The thickness of a film with (010) faces at which TiAl2 (Pmmn) attains a chosen mean nearest-neighbour distance

We next determine the thickness of a film with (010) faces that gives TiAl2 (Pmmn) a mean nearest-neighbour distance of 2.7562 Å, within 0.0020 Å, through a series of r2SCAN calculations in VASP. Runs are available at 3.7, 5.6, 7.5 and 9.4 Å and at no other settings.

Our first calculation was done at 9.4 Å. It yields 2.7599 Å.

Because the first run was already at a limit of the range and came out too high, the remaining choices all fall on one side. 7.5 Å was next in line and produced 2.7556 Å.

This is close enough to 2.7562 Å to satisfy the tolerance, and the search stops at this point.